The question here: at what pressure does the density of NbAl6W (P4/mmm) reach 6.298 g/cm³, within 0.030 g/cm³? We answer it with PBEsol calculations in the unnamed plane-wave code. Calculations can be done at 0, 4, 8, 12 and 16 GPa and at no other settings.

Our first calculation is at 0 GPa, and it gives 5.968 g/cm³.

The current value is too low. From physics, pressure raises the density, so the search moves on to 4 GPa. The result is 6.129 g/cm³.

A straight line through the last two runs reaches the target at about 8.2 GPa. The nearest available setting is 8 GPa, and it gives 6.278 g/cm³.

That meets the target, so we stop after three runs.